The biaxial strain in the (001) plane is sought at which Ta3W2C5 (Immm) has a volume per atom of 10.855 Å³, with a tolerance of 0.010 Å³. Calculations with MACE-MPA-0 in MACE decide the question. Calculations are available only at the following settings: -1, -0.5, 0, +0.5 and +1 %.

The first run, at 0 %, gives 10.908 Å³.

The setting −1 % is chosen next, since the value so far is too high and stretching a crystal usually gives it more volume. The calculation at −1 % gives 10.790 Å³.

From the last two runs a linear estimate gives about −0.45 %, so the next run is at −0.5 %, the nearest setting to it. It returns 10.849 Å³.

With this result the target of 10.855 Å³ is reached within the tolerance, and the search stops.

The table gives every run in order of execution.

```
strain (%)	volume per atom (Å³)
0	10.908
-1	10.790
-0.5	10.849
```